The aim was to find the pressure at which H4CSN2 (Pnma) has a lattice parameter c of 5.290 Å, to within 0.020 Å, using HSE06+D3 calculations in VASP. Calculations are available only at 0, 2, 4, 6 and 8 GPa, so the answer is limited to these settings.

Starting at 0 GPa, we obtain 5.488 Å. Given that pressure usually shortens the lattice parameters, a value that is too high points toward 4 GPa, and the run there gave 5.229 Å. Since the results at 0 GPa and 4 GPa bracket the target, the next run was at 2 GPa, in between. It gives 5.295 Å. This lies within the tolerance around the target of 5.290 Å, so the search ends after three runs. By interpolation between the runs, 5.290 Å itself corresponds to about 2.15 GPa.